## The pressure that gives Ga3InTe2Se2 (P3m1) a chosen density

The task is to find a pressure for Ga3InTe2Se2 (P3m1). At that pressure, the density should be 6.0 g/cm³, within 0.1 g/cm³. Calculations with PBE+D3(BJ) in GPAW answer this. The settings at which a calculation may be performed are restricted to 0, 1, 2 and 4 GPa.

The first result is 5.4 g/cm³. It comes from the run at 0 GPa. So far the result was too low. It is known that pressure raises the density. That pointed to 2 GPa as the next setting. The run gave 5.7 g/cm³. A straight line through the last two runs reaches the target at about 4.0 GPa. The nearest available setting is 4 GPa. It gives 6.0 g/cm³. The target is 6.0 g/cm³, and this is within the tolerance. We stop here.